Target: a band gap of 2.737 eV for MgSn3O4 (single layer), within 0.030 eV. Setting to vary: share of Sn replaced by Ge. Each value is calculated with PBEsol in SIESTA. Runs are possible only at 0, 33.3, 66.7 and 100 %.

First run: 33.3 %. Result: 2.621 eV. That is below the target. A single run cannot tell the direction, so we also try 100 %. It gives 2.135 eV. Wrong direction. Next run: 0 %, on the other side. Result: 2.743 eV. The tolerance is met, and no further run is needed.